Hunting for a particular formation energy among crystals of 5 elements

We look for a crystal with a formation energy of -3.65 eV/atom, within 0.10 eV/atom, among 9 crystals of 5 elements, calculating one candidate after another with LDA in GPAW 26.7.0.

What we do know beforehand is the mean atomic mass of every candidate, as follows.

| candidate | mean atomic mass (u) |
|---|---|
| LuY2ScTa4O16 (C2) | 57.40 |
| Cd2Hg2Te2SeS (Pmm2) | 124.03 |
| ZnCd3TeSe2S (Cm) | 90.03 |
| Hf4TiWSi2O16 (P-4m2) | 52.41 |
| Ba2Sr2RuMoO8 (Amm2) | 55.35 |
| Hf2TaNbCN3 (P4mm) | 85.61 |
| AlGa2InSbAs3 (Cm) | 78.47 |
| Al2In4B2SbAs7 (Amm2) | 73.82 |
| HfSi2GeN4O2 (P1) | 39.53 |

Earlier results for crystals of 5 elements show that those with a higher mean atomic mass mostly have a higher formation energy as well, which helps to guide the choice.

We start with Cd2Hg2Te2SeS, which gives -0.32 eV/atom.

Since the value is above the target, a crystal with a lower mean atomic mass comes next. LuY2ScTa4O16, whose mean atomic mass is 57.40 u, yields -3.61 eV/atom.

This is the crystal being sought, so the search ends here.